For CoAg (R-3m), the aim is to find the share of Ag replaced by Pd at which the mean nearest-neighbour distance comes to 2.648 Å, within 0.003 Å, using EAM calculations in LAMMPS. Within this work, runs are possible at 0, 25, 50, 75 and 100 % and at no other settings.

At 0 %, the first run yields 2.719 Å. A value that is too high at an end of the range leaves just one direction to go. So the search moves to 25 %. This run gives 2.696 Å.

Linear estimation from the last two runs gives about 77 %. Of the available settings, 75 % lies nearest, and it yields 2.658 Å. Still short of the target after a step in the right direction, the search goes on to 100 %. The result is 2.641 Å. Neither of the adjacent settings 75 % and 100 % meets the tolerance, although the target of 2.648 Å lies between their results. The closest result belongs to 100 %, with 2.641 Å. A linear estimate between the two puts the crossing at roughly 90 %.